### Tuning the volume per atom of AlGaInN3 (P3m1) through the strain along [0001] under uniaxial stress

To see where the volume per atom of AlGaInN3 (P3m1) comes to 12.32 Å³ within 0.02 Å³, I varied the strain along [0001] under uniaxial stress and calculated each case with PBEsol in VASP. Any run I do has to be at one of -2.4, -1.2, 0, +1.2 and +2.4 %, as no other settings are possible.

I began with 0 %, which gave 12.39 Å³. The last result was too high, and since stretching a crystal usually gives it more volume, −1.2 % was the sensible next setting. That run gave 12.31 Å³. Close enough to the target, so I stopped here.